## Which of the films that contain aluminium has the wanted ionisation energy

Question: which of 13 films that contain aluminium has an ionisation energy of 5.016 eV, within 0.100 eV? We calculate the ionisation energy with HSE06@PBE in GPAW, one candidate at a time. Structure relaxation was done separately, with PBEsol. From earlier calculations, the band gap of each candidate is already known:

| candidate | crystal structure | film | band gap (eV) |
|---|---|---|---|
| AlGaO3(11-20) | R-3 | 4.9 Å | 3.81 |
| Al2GaSb3(11-20) | – | 9 Å, Sb at the surface | 1.19 |
| AlGa2As3(010) | Cm | 12.1 Å | 1.54 |
| Al2AsP(11-20) | P3m1 | 3.9 Å | 2.85 |
| YAlO3(11-20) | R-3c | 10.5 Å | 5.80 |
| Al5As4P(010) | Cm | 4.0 Å | 2.68 |
| Al3SbAsP(010) | Cm | 6.1 Å | 0.76 |
| Al2O3(11-20) | R-3 | 4.8 Å | 5.27 |
| Al2InAs2P(100) | I-4m2 | 4.1 Å | 2.23 |
| LiAlF4(110) | P-43m | 5.9 Å | 9.10 |
| AlGaSbAs(11-20) | P3m1 | 8.3 Å | 1.52 |
| AlN(10-10) | wurtzite | 8.1 Å | 3.82 |
| InAlSb2(110) | I-42d | 9.0 Å | 1.27 |

Earlier results for films that contain aluminium show that those with a larger band gap mostly have a higher ionisation energy. That guides the choice here. The first run, for Al2AsP(11-20), gives 6.290 eV. Too high, so we go to a smaller band gap: InAlSb2(110) (1.27 eV), which gives 4.977 eV. So InAlSb2(110) is the answer, with 4.977 eV. We needed two runs.